We search 10 crystals that contain cadmium for a volume per atom of 29.930 Å³ within 0.500 Å³, calculating each candidate separately with PBE in the unnamed code. Each candidate comes with a known mean atomic mass, listed below.

```
candidate            mean atomic mass (u)
CdTe (zinc blende)                  120.0
ZnCdSb4 (F222)                      110.8
SrCd2As2 (P-3m1)                     92.5
In4CdAs4Se (R3m)                     95.0
Zn3Cd8HgSe10S2 (P1)                  89.6
Cd4SeS3 (Amm2)                       78.1
YCd4SbS2O2 (P4/mmm)                  75.6
CdO (P6_3mc)                         64.2
Mg2Cd4TeS5 (P3m1)                    65.5
NaCdAsO4 (Pnma)                      39.2
```

The search draws on a trend from earlier results: crystals that contain cadmium with a higher mean atomic mass mostly have a larger volume per atom.

The first candidate is YCd4SbS2O2, with a volume per atom of 21.840 Å³. Too low, so we choose ZnCdSb4, whose mean atomic mass is higher at 110.8 u. Its result is 30.614 Å³. To bring the value down, the next candidate is In4CdAs4Se, with a lower mean atomic mass of 95.0 u. It gives 29.670 Å³. The result falls within the tolerance of the target, so this crystal is the one sought, found after three runs.